Identifying a crystal with the required transverse speed of sound among crystals of space group R-3 that contain fluorine

From a set of 8 crystals of space group R-3 that contain fluorine, a crystal with a transverse speed of sound of 2.5 km/s is sought, with a tolerance of 0.1 km/s. The transverse speed of sound is computed for one candidate at a time using PBEsol in the unnamed plane-wave code.

For all candidates, the volume per atom has already been calculated. The values are collected below.

| candidate | volume per atom (Å³) |
|---|---|
| MgHfF6 | 15.8 |
| NbGaF6 | 22.3 |
| MnNiF6 | 11.5 |
| GaInF6 | 13.3 |
| MnFeF6 | 13.7 |
| MnCoF6 | 12.1 |
| TiMnF6 | 14.5 |
| CoPtF6 | 12.4 |

For crystals of space group R-3 that contain fluorine, previous results indicate that the transverse speed of sound is mostly lower where the volume per atom is larger. The next candidate is chosen on this basis. The first calculation is carried out for MnCoF6 and yields a transverse speed of sound of 3.0 km/s. Since the result exceeds the target, the next candidate should have a larger volume per atom. TiMnF6, at 14.5 Å³, is selected and yields 2.5 km/s. This crystal meets the criterion, and no further candidates need to be examined.